Which biaxial strain in the (0001) plane gives K2Zn2CO (P-6m2) the wanted mean nearest-neighbour distance

The question is at which biaxial strain in the (0001) plane the mean nearest-neighbour distance of K2Zn2CO (P-6m2) reaches 2.3750 Å, within 0.0030 Å. I answered it with AM05 calculations in VASP. The available settings for runs are -1, 0, +1 and +2 %, and no others.

The first run, at +1 %, gives 2.4003 Å. The value so far is too high. Since stretching a crystal usually moves its atoms apart, the next run was -1 %, which gave 2.3679 Å. With the target between the results at -1 % and +1 %, the next setting is 0 %, giving 2.3839 Å. Between the neighbouring settings -1 % and 0 %, the result crosses 2.3750 Å, but neither one is within the tolerance. So no available setting meets the target. The closest result is 2.3679 Å, from -1 %. Linear interpolation puts 2.3750 Å at about -0.6 %.